We want the share of As replaced by Sb at which Al2AsP (Pm) has a lattice parameter b of 4.0793 Å, within 0.0100 Å. To find it, runs are made with PET-MAD-S 1.6 in UPET. Only the settings 0, 33.3, 66.7 and 100 % are available for calculation.

A first calculation at 0 % yields 3.9447 Å. With the first run already at an end of the range and its value too low, there was just one direction left to go. Moving that way to 66.7 % gave 4.0435 Å. A linear estimate from the last two runs puts the target at roughly 91 %. We therefore run at 100 %, the closest available setting, and obtain 4.0986 Å. No available setting meets the tolerance. The neighbouring settings 66.7 % and 100 % give results on either side of 4.0793 Å, and the closest is 100 %, at 4.0986 Å. Interpolating linearly between them, the target would be reached at roughly 88 %.